## Screening crystals of space group R-3 for a set formation energy

Here we ask which of 11 crystals of space group R-3 comes within 0.09 eV/atom of a formation energy of -1.80 eV/atom. Calculations with PBEsol in CP2K are run for one candidate after another. Earlier calculations give us a starting point: the volume per atom of each candidate, shown in the table below.

```
candidate,volume per atom (Å³)
Li2MoGeSe6,20.082
AlGaSe3,21.332
Al3InO6,10.648
PdSnBr6,28.543
MgSiS3,18.029
ScAlO3,9.811
CaMgC2O6,10.868
Li2TaNbO6,10.648
La3Co2,24.108
Na2NbBiO6,12.810
Li2SbAsO6,10.948
```

We can use what earlier results tell us about crystals of space group R-3. In these, the ones with a larger volume per atom mostly also have a higher formation energy, and this steers the search.

Our first calculation is for PdSnBr6, with a result of -0.60 eV/atom.

The result is above the target. We therefore move to a smaller volume per atom and try AlGaSe3 (21.332 Å³), which gives -0.59 eV/atom.

With AlGaSe3 we ended up further from the target, contrary to the rule of thumb. Clearly volume per atom does not decide everything, and we continue. We are too high, which points to a crystal with a smaller volume per atom. With 12.810 Å³, Na2NbBiO6 fits, and it gives -1.80 eV/atom.

This is the crystal we were looking for.